### Which of the crystals that contain nitrogen has the wanted minimum direct gap

The target is a minimum direct gap of 1.2 eV, within 0.2 eV. There are 12 crystals that contain nitrogen to choose from. Candidates are calculated one by one, using GLLB-SC in GPAW 26.7.0. The crystal structures were relaxed beforehand with PBEsol.

Each candidate comes with a known mean atomic mass. The values are listed here.

\begin{tabular}{lrr}
\hline
candidate & structure & mean atomic mass (u) \\
\hline
ScInN2 & R-3m & 46.9 \\
ScInN2 & P3m1 & 46.9 \\
LiH2N & I-4 & 5.7 \\
Sc2InN3 & Immm & 41.1 \\
Sc8AlInN10 & P4/m & 32.1 \\
Sn3N4 & P6\_3/m & 58.9 \\
Sc2AlN3 & C2/c & 26.5 \\
TiSi4GeN8 & F-43m & 24.6 \\
YGaN2 & P3m1 & 46.7 \\
SrTe2C2N2 & C2/c & 56.4 \\
Al2B3N5 & C2 & 15.6 \\
Y2AlN3 & Immm & 41.1 \\
\hline
\end{tabular}

For crystals that contain nitrogen, earlier results link two properties. When the mean atomic mass is higher, the minimum direct gap is mostly smaller. The search follows this trend.

First comes YGaN2. Its result is 2.4 eV. That is too high. So the next crystal should have a higher mean atomic mass. The choice is SrTe2C2N2, with a mean atomic mass of 56.4 u. It gives 3.8 eV. Against the rule of thumb, SrTe2C2N2 moved the result away from the target. The mean atomic mass is not the only factor. The search continues. Since the result exceeds the target, the next candidate has a higher mean atomic mass. This is Sn3N4 (58.9 u), which gives 1.2 eV. The search ends with Sn3N4. Its value of 1.2 eV meets the target.